We calculate the effective electron mass of 10 crystals of three elements one by one with optB88-vdW in VASP until one reaches 0.580 mₑ within 0.020 mₑ. A relaxation with r2SCAN provides the crystal structures for these calculations.

The candidates and their band gaps, known from earlier calculations, appear in the table.

| candidate | structure | band gap (eV) |
|---|---|---|
| Cs2SnCl6 | Fm-3m | 2.59 |
| AlIn2N3 | Immm | 0.97 |
| Al3B5N8 | Cm | 3.48 |
| Al2PN | Cm | 0.67 |
| TiSiO4 | C2 | 3.62 |
| Al3Sb2As | I-4m2 | 0.96 |
| Sc2AlN3 | Immm | 0.53 |
| LiH2N | I-4 | 3.42 |
| Ga3In2N5 | I-4m2 | 0.54 |
| Cd6SeS5 | Cm | 0.85 |

Earlier results for crystals of three elements show that those with a larger band gap mostly have a larger effective electron mass, and this guides the choice. For Ga3In2N5, the first candidate, we get 0.074 mₑ. To bring the value up, we take AlIn2N3, a crystal with a larger band gap of 0.97 eV. The result is 0.141 mₑ. The last value lies below the target, so the next candidate needs a larger band gap. We choose Cs2SnCl6 (2.59 eV), which gives 0.573 mₑ. This is the crystal in question, and the search ends after three runs.